Using r2SCAN in the unnamed plane-wave code, we work through 9 films with (110) faces, one at a time, in search of a density of states near the Fermi level of 1.1 states/eV per atom within 0.1 states/eV per atom.

The table below collects the mean nearest-neighbour distance of every candidate from earlier calculations.

| candidate | crystal structure | film | mean nearest-neighbour distance (Å) |
|---|---|---|---|
| Ti2N(110) | rutile | 6.9 Å | 2.03 |
| LiHf2Cd(110) | – | 9 Å, Li at the surface | 2.92 |
| Al2GaNi3Cu3(110) | – | 12 Å, Ga at the surface | 2.43 |
| TiSi2(110) | Fddd | 4.1 Å | 2.43 |
| Th(110) | fcc | 8.8 Å | 3.42 |
| Ti2FeRu(110) | – | 8 Å, Ru at the surface | 2.53 |
| TiTaNb2C4(110) | P4mm | 8.8 Å | 2.12 |
| TiVGe4(110) | F222 | 6.4 Å | 2.51 |
| VRu(110) | CsCl type | 16.8 Å | 2.53 |

The choice follows a trend from earlier results for films with (110) faces: where the mean nearest-neighbour distance is larger, the density of states near the Fermi level is mostly higher as well. For the first candidate, TiVGe4(110), the calculation yields 0.5 states/eV per atom. This is too low, so we turn to a crystal with a larger mean nearest-neighbour distance: LiHf2Cd(110), with 2.92 Å, which gives 0.9 states/eV per atom. To bring the result up, we take a crystal with a larger mean nearest-neighbour distance, namely Th(110) at 3.42 Å. Its result is 1.4 states/eV per atom. None of the untried candidates has a mean nearest-neighbour distance between 2.92 Å and 3.42 Å, the range in which the results so far and the search rule place the wanted crystal. The search therefore ends after three runs without finding it. The closest value belongs to LiHf2Cd(110), at 0.9 states/eV per atom.